On the pressure required for a given volume per atom of GaCuO2 (R-3m)

Calculations with r2SCAN, performed in the unnamed plane-wave code, are used to determine the pressure at which GaCuO2 (R-3m) attains a volume per atom of 10.733 Å³, to within 0.030 Å³. The set of settings at which calculations were possible is limited to 0, 2.5, 5, 7.5 and 10 GPa.

The starting point is 0 GPa, for which the calculation returns 10.887 Å³.
The value obtained so far is too high. Since pressure lowers the volume per atom, the next run uses 5 GPa, which gives 10.583 Å³.
Drawing a straight line through the two most recent results suggests about 2.5 GPa. The run is therefore made at 2.5 GPa, the nearest available setting, and yields 10.729 Å³.
This meets the target: at 2.5 GPa, the value is 10.729 Å³.